### Control of the mean nearest-neighbour distance of Co2NiSi6 (I4/mmm) by way of the strain along [110] under uniaxial stress

At which strain along [110] under uniaxial stress does the mean nearest-neighbour distance of Co2NiSi6 (I4/mmm) reach 2.290 Å, within 0.001 Å? Calculations with PET-OMAD-S in UPET are used to find out. Results can be obtained at -2, -1, 0, +1 and +2 %, but not at intermediate settings.

The search begins at 0 %, which gives 2.293 Å. It is established that stretching a crystal usually moves its atoms apart. With the value so far too high, the search continues at -1 %. The result is 2.290 Å. This is within the tolerance, and the search ends.